The aim here is to find at which share of Co replaced by Ni the lattice parameter a of Ta2Co (I4/mcm) comes to 6.145 Å, within 0.002 Å. I answer this with EAM calculations in LAMMPS. Calculations can be carried out only at the following settings: 0, 25, 50, 75 and 100 %.

The first run, at 25 %, gave 6.163 Å. The result is too high, but one point cannot show the direction of change, so I added a run at 50 %. This gave 6.155 Å.

A straight line through the last two runs reaches the target at about 81 %. The nearest available setting is 75 %, which gave 6.146 Å. This is close enough to 6.145 Å to fall within the tolerance, so no further runs were needed.